## Matching a wanted Fermi velocity within crystals of four elements

Task: among 12 crystals of four elements, find one whose Fermi velocity is 4.189 ×10⁵ m/s, within 0.200 ×10⁵ m/s. Candidates are computed one after another. We use LDA in VASP 6.6.1. Before these calculations, the structures had been relaxed with r2SCAN. The following table shows the mean atomic mass for each candidate. These values are known in advance.

| candidate | mean atomic mass (u) |
|---|---|
| NbMoSiC (R3m) | 57.2 |
| ZrMoSiC (R3m) | 56.8 |
| LiMgPdSn (F-43m) | 64.1 |
| TiAlCoCu (Pmm2) | 49.3 |
| TaNbSiC (R3m) | 78.5 |
| ZnPbSeS (P4/mmm) | 95.9 |
| NbWCN (P3m1) | 75.7 |
| CoNiSiGe (Pmm2) | 54.6 |
| HgPbSeS (P4/mmm) | 129.7 |
| HfMoSiC (R3m) | 78.6 |
| TaMoSiC (R3m) | 79.2 |
| TiMoSiC (R3m) | 46.0 |

Among crystals of four elements, a higher mean atomic mass mostly goes with a higher Fermi velocity. Earlier results show this. We use it to pick the next candidate. NbWCN is calculated first. Its Fermi velocity is 3.372 ×10⁵ m/s. The result lies below the target. So we move to a higher mean atomic mass. TaMoSiC, with 79.2 u, gives 3.744 ×10⁵ m/s. Too low. The next candidate needs a higher mean atomic mass. We take ZnPbSeS, at 95.9 u. The result is 6.955 ×10⁵ m/s. The search is complete, with no crystal found. The bounds on the mean atomic mass are 79.2 u and 95.9 u. They come from the results so far together with the guiding rule. Every untried candidate lies outside them. The closest result belongs to TaMoSiC, at 3.744 ×10⁵ m/s.